At which strain along [100] under uniaxial stress does the transverse strain of Si5GeC4 (Imm2) reach 0.35 %, within 0.03 %? Calculations with PET-MAD-S 1.6 in UPET 0.3.1 answer this. The choice of setting is limited to -2, -1, +1 and +2 %.

First run: +2 %. Result: -0.35 %. At this point the value is too low. The next setting follows from a known fact: a crystal that is stretched in one direction usually shrinks across it. So we take -1 %. This gives 0.18 %. From the last two runs, a straight line puts the target at about -2.0 %. The nearest setting is -2 %. There we get 0.35 %. That is close enough. The search took three runs.